**Searching among crystals that contain indium for a set value of Young's modulus**

We look for a crystal among 10 crystals that contain indium whose Young's modulus is 48.86 GPa, to within 5.00 GPa. Each candidate is calculated in turn, using PBEsol in VASP 6.6.1.

Earlier calculations give the mean nearest-neighbour distance for every candidate. The following table lists them.

| candidate | mean nearest-neighbour distance (Å) |
|---|---|
| Cs2InAgBr6 (Fm-3m) | 2.935 |
| GaIn3P4 (P-4m2) | 2.482 |
| Y3Sc2InN6 (P2/m) | 2.320 |
| In6SbAs2P3 (P-4m2) | 2.599 |
| Al2InCu3O6 (C2/m) | 1.885 |
| MgAlInO4 (R3m) | 1.944 |
| In2CuAg (P-6m2) | 2.782 |
| Al2InAsN2 (I-4m2) | 2.076 |
| NbIn2SbO8 (Cm) | 1.960 |
| Al2GaInSe6 (P1) | 2.397 |

The choice of candidates follows a trend seen in earlier results for crystals that contain indium. In these, a larger mean nearest-neighbour distance usually comes with a lower Young's modulus.

The search begins with NbIn2SbO8, which gives a Young's modulus of 97.16 GPa. This is too high. A crystal with a larger mean nearest-neighbour distance is next: Al2InAsN2, with 2.076 Å. It gives 128.00 GPa. For Al2InAsN2, the result went the wrong way. The mean nearest-neighbour distance alone does not determine the outcome. Since the value is above the target, a candidate with a larger mean nearest-neighbour distance follows: Al2GaInSe6, at 2.397 Å. Result: 46.02 GPa. This is the crystal that was looked for. No further candidates need to be checked.